**Finding the biaxial strain in the (0001) plane at which InSe (P-6m2) reached a chosen volume per atom**

We searched for the biaxial strain in the (0001) plane at which InSe (P-6m2) had a volume per atom of 27.197 Å³, allowing a deviation of 0.100 Å³. All runs used LDA in SIESTA 5.4.2. We restricted ourselves to -3, -1.5, 0, +1.5 and +3 %, because no calculations could be carried out at any other setting.

We started at −1.5 % and got 27.724 Å³.

We were too high at this stage. Since stretching a crystal usually gives it more volume, we moved to −3 %, on the side that should correct this. That run gave 27.213 Å³. The value lay within the tolerance, and the search was complete after two runs.